The aim of this numerical experiment is to find, among 13 crystals that contain cadmium, one whose electronic permittivity is 8.1 within 0.2. The electronic permittivity is calculated with PBEsol in VASP, one candidate at a time. The table below gives, for each candidate, the band gap obtained in earlier calculations.

```
candidate          structure  band gap (eV)
CaZn2Cd3S6              P3m1           1.38
CdZnS2                 P-4m2           1.38
K2CdSiS4               I-42m           1.49
Cd2HgF6                P-3m1           1.78
ZnCd2Br4F2            I4/mmm           1.73
CaCdSi2O6               C2/c           3.52
CsCdCl3     cubic perovskite           1.67
Be4CdSe4S               Imm2           2.22
ZnCdF4                  Cmmm           2.83
Mg3CdO4                   Pm           1.71
Mg2CdS3                I-4m2           2.36
MgCdSi2P4                I-4           1.33
CdS2                    Pa-3           1.11
```

Since earlier results for crystals that contain cadmium show a lower electronic permittivity mostly accompanying a larger band gap, this relation serves as a guide in the search.

1. The first candidate is Mg3CdO4, for which the electronic permittivity comes out as 3.6.
2. Because the last result is too low, we move to CdS2, whose band gap of 1.11 eV is smaller. The calculation yields 8.0.

Since the value falls inside the tolerance, the search ends here with this crystal as the one sought.